# Finding the biaxial strain in the (001) plane that gives GaAlN2 (Cm) a chosen band gap

For GaAlN2 (Cm), which biaxial strain in the (001) plane gives a band gap of 2.62 eV, within 0.02 eV? We answer this with calculations in VASP, using PBE. The choice of settings is limited to -1.2, 0, +1.2 and +2.4 %, and no further values can be calculated.

We begin at 0 %, which gives 2.74 eV.

The result exceeds the target, but it does not tell us which way to go. A second run at −1.2 % gives 2.81 eV.

A straight line through the last two runs reaches the target at about +2.1 %. The nearest available setting is +2.4 %, which gives 2.44 eV.

A linear estimate from the last two runs puts the target at roughly +0.6 %. We therefore run at +1.2 %, the closest available setting, and obtain 2.63 eV.

This is within the tolerance of the target, and the search is complete.